Determination of the share of Hf replaced by Zr that sets the density of HfN (rock salt)

To find the share of Hf replaced by Zr giving HfN (rock salt) a density of 10.18 g/cm³ (tolerance 0.40 g/cm³), a series of PBE calculations was run in VASP. Runs are limited to 0, 33.3, 66.7 and 100 %.

At 66.7 %, the calculated value is 9.31 g/cm³. The value lies below the target. To fix the direction, a further run at 0 % is made. It gives 13.72 g/cm³. With the target between the values at 0 % and 66.7 %, the next setting is 33.3 %. The result is 11.48 g/cm³. Settings 33.3 % and 66.7 % are adjacent among those available, and the target of 10.18 g/cm³ lies between their results. Neither result is within the tolerance. The closest is that of 66.7 %, at 9.31 g/cm³. Linear interpolation between the two results reaches 10.18 g/cm³ at about 53 %.